At which thickness of a film with (111) faces does the ionisation energy of Ca2OsH6 (Fm-3m) reach 3.758 eV, within 0.006 eV? I answer this with PBE calculations in CP2K. I could only run the calculations at 4.1, 8.3, 12.4 and 16.5 Å.

Starting at 16.5 Å, I get 3.779 eV. At the extreme setting used first, the computed value is too high. The remaining settings lie on a single side, and 8.3 Å is taken next. It gives 3.756 eV. It meets the target of 3.758 eV within the tolerance, so I made no further runs.